Which of the crystals of the NiAs type has the wanted maximum atomic spin moment

This search runs through 12 crystals of the NiAs type, one calculation at a time, until one has a maximum atomic spin moment of 1.99 μB, within 0.07 μB. All calculations use PBEsol in Quantum ESPRESSO. Previous calculations have established the density of states near the Fermi level of every candidate. These values are collected in the following table.

| candidate | DOS within 0.2 eV of the Fermi level (states/eV per atom) |
|---|---|
| FePd | 0.892 |
| MnAs | 0.704 |
| CoRh | 1.304 |
| CrSe | 0.722 |
| CoAg | 1.147 |
| MnBi | 0.471 |
| CoCu | 0.996 |
| MnN | 0.918 |
| MnSi | 0.910 |
| FeSb | 0.915 |
| CrS | 0.766 |
| CoPd | 1.015 |

Earlier results for crystals of the NiAs type show that those with a higher density of states near the Fermi level mostly have a smaller maximum atomic spin moment. This trend guides the choice among the candidates.

1. We start with MnBi. Its maximum atomic spin moment is 3.49 μB.
2. To bring the value down toward the target, we take FePd, with a higher density of states near the Fermi level of 0.892 states/eV per atom. Its result is 2.93 μB.
3. The result is above the target. Turning to a crystal with a higher density of states near the Fermi level, we pick CoAg (1.147 states/eV per atom) and get 1.81 μB.
4. A linear estimate from the two latest results suggests a density of states near the Fermi level of roughly 1.106 states/eV per atom. Among those not yet tried, CoPd is nearest, with 1.015 states/eV per atom. Its result is 2.01 μB.

This result is within the tolerance, and so this crystal is the answer to the search.